A crystal with a chosen density among crystals that contain iron

Which of 15 crystals that contain iron has a density of 8.429 g/cm³, within 0.200 g/cm³? The density is calculated for one candidate at a time with WC in SIESTA.

The table below gives the known mean atomic mass of every candidate.

```
candidate          structure  mean atomic mass (u)
Ti2FeRuO6                 R3                  34.9
FeRh               CsCl type                  79.4
Al2FeCo3               P-3m1                  47.8
BaFeO3      cubic perovskite                  48.2
FeSi               CsCl type                  42.0
Li2FeCoP2              P-4m2                  31.8
FeNiB2                Pmc2_1                  34.0
ZnAl3FeNi3              P4mm                  47.3
FeCo               CsCl type                  57.4
FeS2                    Pa-3                  40.0
FeAu3             Cu3Au type                 161.7
CaFeO2                P4/mmm                  32.0
MnFe2Ni8Pd              Pmmm                  61.9
GaFe3             Cu3Au type                  59.3
Al3FeNi3Ag              P4mm                  52.6
```

Earlier results for crystals that contain iron show that those with a higher mean atomic mass mostly have a higher density. This guides the choice among the candidates.

For FeAu3, calculated first, the result is 16.577 g/cm³.

This is too high, so a crystal with a lower mean atomic mass is next: MnFe2Ni8Pd, with 61.9 u. It gives 9.244 g/cm³.

Based on a straight line through the last two values, the target lies at a mean atomic mass of approximately 50.8 u. The closest candidate not yet calculated is Al3FeNi3Ag, at 52.6 u, and its result is 7.141 g/cm³.

The last two results, joined by a straight line, reach the target at a mean atomic mass of about 58.3 u. Next comes FeCo, the closest left at 57.4 u, which gives 8.546 g/cm³.

This result lies within the tolerance, which identifies the crystal being searched for.